## Which share of Ca replaced by Ba brings CaClF (P4/nmm) to the wanted lattice parameter a?

Our target is a lattice parameter a of 4.34 Å for CaClF (P4/nmm), within 0.02 Å. We vary the share of Ca replaced by Ba and calculate each setting with PET-MAD-S 1.6 in UPET. We restrict the search to 0, 25, 50, 75 and 100 %, since the setup allows runs at these settings only.

At 0 %, the first calculation yields 3.87 Å. Because the first run starts at the end of the available range and falls short of the target, the search continues only on the remaining side. Setting 50 % follows and yields 4.19 Å. By a linear estimate, the target lies at about 73 %. The run at 75 %, the nearest available setting, gives 4.30 Å. The last step goes the right way but not far enough, so we continue to 100 %. It gives 4.40 Å. Neither 75 % nor 100 % reaches the tolerance, although 4.34 Å lies between their results. The search therefore stops with 75 % as the nearest setting, giving 4.30 Å, and estimates by a straight line that the target falls at about 85 %.